The task was to set the share of Ge replaced by Hf so that Ge3SnO8 (P2) had a mean nearest-neighbour distance of 1.884 Å, within 0.008 Å. Calculations with r2SCAN in GPAW answered it. Runs were possible only at 0, 33.3, 66.7 and 100 %.

We started at 66.7 %. The result was 1.953 Å.

That was too high. One run did not show which way to go, so we tried 0 %. It gave 1.882 Å.

With 1.882 Å at 0 %, the target was met. In total we made two runs.

An interpolation between the runs placed exactly 1.884 Å at about 1.9 %.